Starting from 11 selenium-doped crystals, candidates were calculated one by one with MACE-MPA-0 in MACE to find one with a change in volume per atom of −0.974 %, within 0.200 %. The distance to the site's neighbours of each candidate was known from earlier calculations and is listed below.

\begin{tabular}{lrrr}
\hline
candidate & crystal structure & defect & mean distance to neighbours (Å) \\
\hline
BN & wurtzite & Se-doped, cell of 48 atoms & 1.80 \\
ScInN2 & P4/mmm & Se-doped, cell of 32 atoms & 2.53 \\
Al2CdS4 & spinel & Se-doped, cell of 28 atoms & 2.54 \\
Cu2SiS3 & Cmc2\_1 & Se-doped, cell of 36 atoms & 2.38 \\
Zr2N & P4\_2/mnm & Se-doped, cell of 24 atoms & 2.52 \\
MgSiO3 & Pnma & Se-doped, cell of 40 atoms & 2.32 \\
YNiBi & half-Heusler & Se-doped, cell of 24 atoms & 2.86 \\
AlGa2P3 & Imm2 & Se-doped, cell of 30 atoms & 2.56 \\
Ca2ZrHfS6 & R3 & Se-doped, cell of 30 atoms & 2.84 \\
TaNbCN & P3m1 & Se-doped, cell of 36 atoms & 2.44 \\
Ba2CuHgS4 & P4/mmm & Se-doped, cell of 32 atoms & 2.47 \\
\hline
\end{tabular}

Among selenium-doped crystals, a larger distance to the site's neighbours mostly went with a smaller change in volume per atom in earlier results, and the search made use of this. First, Se-doped Ca2ZrHfS6 was calculated, giving 0.859 %. This was too high, so a crystal with a larger distance to the site's neighbours came next: Se-doped YNiBi, with a distance to the site's neighbours of 2.86 Å. It gave −1.084 %. With this, the crystal matching −0.974 % had been found, after two runs.